For LiAlO2 (R-3m), the thickness of a film with (11-20) faces is sought at which the electron affinity equals 2.127 eV within 0.008 eV. The search uses rSCAN as implemented in VASP. The geometries used here are not relaxed with the same method as the properties. They come from an earlier relaxation with PBEsol. It should be borne in mind that the workflow permits runs at 5.6, 7, 8.4 and 9.8 Å alone.

Run one is made at 8.4 Å and gives 2.053 eV. Since the result falls short of the target and one run alone cannot indicate the direction, a second run at 5.6 Å is made. This gives 2.187 eV. The runs at 5.6 Å and 8.4 Å now bracket the target. A run at the intermediate setting 7 Å gives 2.127 eV. This is within tolerance of the target, so the search ends here.